The question addressed here is which of 13 crystals that contain selenium reaches a mean nearest-neighbour distance of 2.76 Å, with a tolerance of 0.02 Å. It is answered by calculating the mean nearest-neighbour distance with PET-OMat-S in UPET 0.3.1, candidate by candidate.

The mean atomic mass of each candidate is already known and is listed below.

```
candidate,structure,mean atomic mass (u)
Cd3HgSe2S2,Cm,95.0
MgPbSe2,I4/mcm,97.4
Cd5Se2S3,Cm,81.6
MoSeO2,P4/mmm,51.7
GaInCu2Se4,I-4,78.4
Zn2Sn2TeSe3,Pmmm,91.6
LaBiSe2O,P4/nmm,104.4
Rb2Pt3Se4,Fmmm,119.1
MgZn2SeS2,I-4m2,49.7
Cu2AuAsSe4,P-42m,89.4
TlSe,I4/mcm,141.7
ZnPb2Te2Se,I4/mmm,135.7
MgPbTeSe,P3m1,109.5
```

Among crystals that contain selenium, earlier results indicate that a higher mean atomic mass mostly goes with a larger mean nearest-neighbour distance. The choice of candidates follows this trend.

For the first candidate, Cd3HgSe2S2, the calculation yields 2.61 Å.

Too low. The search turns to MgPbTeSe, whose mean atomic mass of 109.5 u is higher, and finds 2.75 Å.

With this result inside the tolerance, the crystal sought has been found after two runs.